Task: find which of 11 crystals that contain mercury has an effective electron mass of 0.10 mₑ, within 0.02 mₑ. The effective electron mass is calculated for one candidate at a time, with PBEsol in VASP 6.6.1. Earlier calculations give the band gap of each candidate:

| candidate | band gap (eV) |
|---|---|
| HgPbS2 (P-4m2) | 0.441 |
| Cs2HgSnTe4 (I-42m) | 0.549 |
| Zn6CdHgS8 (P3m1) | 0.824 |
| Mg5Cd2Hg3TeSeS8 (Pm) | 0.305 |
| Hf2ZnHgO6 (R32) | 1.865 |
| CaHgF4 (P4/nmm) | 1.980 |
| Mg3Hg3Se4S2 (Cm) | 0.405 |
| MgCd2HgSe4 (Cm) | 0.523 |
| ZnHgSnSe3S (P1) | 0.730 |
| Mg2Hg2Se3S (Fmm2) | 0.650 |
| Cd2HgC3N6 (C2/m) | 1.296 |

Earlier results on crystals that contain mercury are used here. In that group, the effective electron mass is mostly larger where the band gap is larger.

1. First candidate: Zn6CdHgS8. Its effective electron mass is 0.16 mₑ.
2. Too high, so we look for a smaller band gap. Mg2Hg2Se3S has 0.650 eV. It gives 0.09 mₑ.

This is the crystal in question, and the search is done.